What pressure gives Rb2SnCl6 (Fm-3m) the minimum direct gap we are after

We set out to find which pressure gives Rb2SnCl6 (Fm-3m) a minimum direct gap of 2.27 eV, within 0.01 eV, by calculating with PBEsol in GPAW. The calculations can only be run at a fixed set of settings, however: 0, 0.5, 1, 1.5 and 2 GPa.

The opening run is made at 1 GPa and returns 2.32 eV. Too high, then. Since one result says nothing about the direction of change, a further run follows at 2 GPa, producing 2.23 eV. Drawing a straight line through the two most recent results puts the target near 1.56 GPa. We run at 1.5 GPa, the closest setting on offer, and get 2.27 eV. The result is within the tolerance, so the search finishes after three runs.